The task is to find, among 13 crystals that contain oxygen, one whose volume per atom is 16.3 Å³ within 0.2 Å³. Candidates are calculated one by one with MACE-MPA-0, using MACE 0.3.16.

As a guide, the known mean atomic mass of each candidate is collected in the table that follows.

\begin{tabular}{lrr}
\hline
candidate & structure & mean atomic mass (u) \\
\hline
Zr2SiGeO8 & Cmmm & 34.3 \\
KLaNbRuO6 & F-43m & 46.8 \\
ScNbO4 & Cmc2\_1 & 33.6 \\
NaAl3Ag2O6 & C2/m & 34.6 \\
Lu2TaNbSi4O16 & P-4m2 & 41.3 \\
Ba3TaRhO7 & I4mm & 67.3 \\
Ho2SO2 & P-3m1 & 78.8 \\
Li2MnO2 & P-3m1 & 20.2 \\
RbInSiO4 & P6\_3 & 41.8 \\
InPbO3 & cubic perovskite & 74.0 \\
LaIn2BO6 & R32 & 47.5 \\
Ti5TaO10 & Amm2 & 36.3 \\
TiHgCO & P3m1 & 69.1 \\
\hline
\end{tabular}

In the search that follows, one guide is the trend seen earlier for crystals that contain oxygen: where the mean atomic mass is higher, the volume per atom is mostly larger as well.

Calculated first, KLaNbRuO6 has a volume per atom of 12.9 Å³. The result lies below the target. The next candidate therefore has a higher mean atomic mass, namely InPbO3 at 74.0 u, and gives 14.9 Å³. Below the target as it is, this result calls for a crystal with a higher mean atomic mass. The choice falls on Ho2SO2, with 78.8 u, which gives 16.4 Å³. Since this falls within the tolerance, the search is complete and this crystal is the answer.